Calculations with HSE06@PBE in GPAW are used to find the thickness of a film with (010) faces at which the band gap of Al2GaN3 (Imm2) equals 2.75 eV within 0.05 eV. The crystal structures were relaxed beforehand with PBEsol. Only the settings 4.7, 9.4, 14.1 and 18.7 Å are available for calculation, and no values in between can be run.

The first run, at 9.4 Å, gives 3.53 eV. Since the result is too high and a single run says nothing about direction, 14.1 Å is tried next. The result is 3.60 eV. Wrong direction. Going to the other side, at 4.7 Å, the result is 2.72 eV. That result is within the tolerance, and the search stops after three runs.